The aim is to identify which of 15 bismuth-doped crystals has a change in volume per atom of 6.6 %, within 0.2 %. The change in volume per atom is calculated for one candidate at a time with PET-MAD-S 1.6 in UPET 0.3.1. The following values of distance to the site's neighbours were taken from earlier calculations on the candidates.

| candidate | crystal structure | defect | mean distance to neighbours (Å) |
|---|---|---|---|
| Si9Ge | I-4 | Bi-doped, cell of 40 atoms | 2.6316 |
| Si5Ge2C3 | Cm | Bi-doped, cell of 30 atoms | 2.4046 |
| Au2Pb | cubic Laves | Bi-doped, cell of 24 atoms | 3.3787 |
| BaRuO3 | R-3m | Bi-doped, cell of 30 atoms | 2.2775 |
| TaNbCN | R-3m | Bi-doped, cell of 32 atoms | 2.3824 |
| Ti3Sb | Pm-3n | Bi-doped, cell of 32 atoms | 2.9609 |
| Cu2HgSnTe4 | I-42m | Bi-doped, cell of 32 atoms | 3.0390 |
| BaAu2SnS4 | C222_1 | Bi-doped, cell of 32 atoms | 2.6860 |
| TaNbN | P3m1 | Bi-doped, cell of 27 atoms | 2.6546 |
| TiN | rock salt | Bi-doped, cell of 32 atoms | 2.2884 |
| SnPb2TeS2 | P3m1 | Bi-doped, cell of 24 atoms | 3.1458 |
| Li3Ag3Sn2 | Pmm2 | Bi-doped, cell of 32 atoms | 3.0152 |
| WSiGe | Amm2 | Bi-doped, cell of 24 atoms | 2.8187 |
| ZnCd2HgTe4 | I-4 | Bi-doped, cell of 32 atoms | 3.0389 |
| Si2GeSn | P-4m2 | Bi-doped, +2.4% biaxial strain in the (001) plane, cell of 32 atoms | 2.7097 |

Among bismuth-doped crystals, a larger distance to the site's neighbours has mostly been found together with a smaller change in volume per atom in earlier results, and the search is guided accordingly.

A first calculation for Bi-doped Cu2HgSnTe4 gave a change in volume per atom of 1.9 %. As the last result is too low, Bi-doped TiN, with a smaller distance to the site's neighbours (2.2884 Å), was calculated next and gave 4.4 %. To bring the value up, the next pick had a smaller distance to the site's neighbours. It was Bi-doped BaRuO3, whose distance to the site's neighbours was 2.2775 Å, and the result was 6.5 %. The target of 6.6 % is thereby met within the tolerance, and this crystal is identified as the one sought.